The task here is to find, among 8 sheets that contain selenium, a crystal whose minimum direct gap is 1.551 eV within 0.040 eV. Each candidate is calculated in turn with PW91 in GPAW.

We begin from the mean nearest-neighbour distance of the candidates, taken from earlier calculations and given in the table that follows.

| candidate | mean nearest-neighbour distance (Å) |
|---|---|
| ScBiTeSe2 | 2.853 |
| ScSbTeSe2 | 2.823 |
| ScAsTeSe2 | 2.750 |
| GeSnSe3S | 2.558 |
| TiTeSe | 2.647 |
| MoSeS | 2.459 |
| Al2SeS | 2.400 |
| W3MoSe8 | 2.546 |

To guide the choice, we rely on earlier results for sheets that contain selenium: in these, a larger mean nearest-neighbour distance is mostly found together with a smaller minimum direct gap. The first candidate is GeSnSe3S. Its minimum direct gap is 0.519 eV. To raise the value, the next candidate is Al2SeS, with a smaller mean nearest-neighbour distance, namely 2.400 Å. Its result is 2.691 eV. Drawing a straight line through the last two results, we expect the target near a mean nearest-neighbour distance of 2.483 Å. The closest remaining candidate is MoSeS (2.459 Å), which yields 1.537 eV. This crystal therefore meets the target of 1.551 eV within the tolerance, and the search ends after three runs.